Among 13 crystals of space group P4/mmm, the aim is to find a crystal with a volume per atom of 17.0 Å³, within 0.4 Å³. The calculations use r2SCAN in GPAW and treat one candidate at a time. The candidates are listed below together with their known mean atomic masses.

```
candidate  mean atomic mass (u)
VO2F                         25
KLaSn2O6                     51
HfTaGe2                     126
PtPbTeSe                    152
MnFePt6                     160
Al2CuRu                      55
K2PdF4                       37
Al2CoRh                      54
NbAl                         60
Ba2TiRuO6                    52
ZnAgH2                       44
Mn2TeSe                      79
Nb6PtRh                     107
```

For crystals of space group P4/mmm, earlier results indicate that the mean atomic mass and the volume per atom tend to rise together: a higher mean atomic mass mostly means a larger volume per atom. The choice of candidates follows this.

1. Ba2TiRuO6 is calculated first. Its volume per atom is 12.9 Å³.
2. The result lies below the target. The next candidate therefore has a higher mean atomic mass: Mn2TeSe, at 79 u, which gives 22.4 Å³.
3. A straight line through the last two results puts the target at a mean atomic mass of about 64 u. Of the candidates left, NbAl comes nearest (60 u), and it gives 16.7 Å³.

The crystal therefore meets the condition, and no further candidates need to be checked.